# Searching crystals of four elements for a chosen minimum direct gap

Among 13 crystals of four elements, one with a minimum direct gap of 0.838 eV, within 0.090 eV, is wanted. The calculations are done with LDA in Quantum ESPRESSO 7.5, candidate by candidate. For each candidate we already have the formation energy from previous calculations:

| candidate | formation energy (eV/atom) |
|---|---|
| MgZn3HgS5 (R3m) | -0.860 |
| BaZr2PbO6 (Amm2) | -3.233 |
| Pb3TeSeS (P3m1) | -0.492 |
| ScAlInN3 (P3m1) | -1.215 |
| La2Ag2Ge3O10 (I4/mmm) | -2.167 |
| GaB2AsN2 (Cm) | -0.385 |
| Sc2Al3GaN6 (P3m1) | -1.571 |
| HfSn2Pb3O9 (Cmmm) | -2.066 |
| Y2Sc2InN5 (C2/m) | -1.728 |
| Cs2Zn3SN2 (P6/mmm) | -0.250 |
| Sr2HfTiO6 (I4/m) | -3.670 |
| Al5SbAs3P (R3m) | -0.397 |
| TiZnWO6 (Cm) | -2.549 |

In earlier results for crystals of four elements, the formation energy and the minimum direct gap mostly move in opposite directions, so a higher formation energy points to a smaller minimum direct gap. This guides the choice.

We begin with Y2Sc2InN5. Its minimum direct gap comes out as 1.171 eV. Since the result is above the target, we look for a higher formation energy. ScAlInN3, at -1.215 eV/atom, gives 2.152 eV. The result for ScAlInN3 moved away from the target, against the rule of thumb. So the formation energy is not all that counts. The search goes on. Since the result is above the target, we look for a higher formation energy. Cs2Zn3SN2, at -0.250 eV/atom, gives 0.592 eV. Drawing a straight line through the previous two points, the target should be near a formation energy of -0.402 eV/atom. The nearest remaining candidate is Al5SbAs3P, at -0.397 eV/atom, which gives 0.715 eV. The value lies below the target. We therefore choose a crystal with a lower formation energy, namely Pb3TeSeS (-0.492 eV/atom), which gives 0.240 eV. The result for Pb3TeSeS went the wrong way, despite the rule of thumb. The formation energy alone does not settle the question, so we keep searching. Since the result is below the target, we look for a lower formation energy. MgZn3HgS5, at -0.860 eV/atom, gives 0.891 eV. Since this is close enough to 0.838 eV, we have found the crystal and stop here after six runs.